Target elastic constant C11 search in crystals that contain calcium

Sought here is a crystal among 10 crystals that contain calcium with an elastic constant C11 of 279.7 GPa, within 9.0 GPa. Values come from MACE-MPA-0 in MACE 0.3.16, one candidate at a time. The formation energy of each candidate is known from earlier calculations, as listed below.

| candidate | formation energy (eV/atom) |
|---|---|
| CaGe2Sn2 (P-3m1) | -0.175 |
| BaCaHf2O6 (P4/mmm) | -3.461 |
| CaCuO2 (P4/mmm) | -1.918 |
| CaPbP (P-6m2) | -0.318 |
| Ba3CaN2O (P4/mmm) | -0.996 |
| Ca2CuBiO4 (P4/mmm) | -1.706 |
| CaZn2AsP (P3m1) | -0.682 |
| CaPbSb4O12 (P-31m) | -1.852 |
| Ca2SnPbO6 (P4/mmm) | -1.911 |
| SrCaCd2O4 (P4/mmm) | -1.855 |

The choice is guided by earlier results for crystals that contain calcium: where the formation energy is higher, the elastic constant C11 is mostly lower.

First up: Ca2CuBiO4, with an elastic constant C11 of 269.4 GPa. With the value too low, CaPbSb4O12 is tried next for its lower formation energy of -1.852 eV/atom. Result: 220.8 GPa. Against expectation, CaPbSb4O12 lands further from the target. Clearly formation energy alone does not decide, and the search continues. Since the result falls short of the target, CaCuO2 follows, with a lower formation energy of -1.918 eV/atom, and yields 275.9 GPa. That matches the target of 279.7 GPa, so this is the crystal the search was looking for. Total: three runs.